Finding the pressure that gives Cu2IrReN6 (R-3) a chosen mean nearest-neighbour distance

For Cu2IrReN6 (R-3), the mean nearest-neighbour distance should reach 1.901 Å, give or take 0.002 Å. The setting varied is the pressure, and each run uses PBEsol in VASP 6.6.1. Runs are available only at the following settings: 0, 4, 8, 12 and 16 GPa.

The first run, at 0 GPa, gives 1.943 Å. At this point the value is too high. We know that pressure usually brings the atoms closer together. Following that, the next choice is 8 GPa, and the result is 1.921 Å. From a straight line through the two latest results, the target should be reached at roughly 15.3 GPa. At 16 GPa, the nearest setting available, the result is 1.902 Å. This result is close enough to the target of 1.901 Å, and the search stops after three runs.

For reference, here are all the runs described above, in the order they were carried out.

```
pressure (GPa)  mean nearest-neighbour distance (Å)
0                                             1.943
8                                             1.921
16                                            1.902
```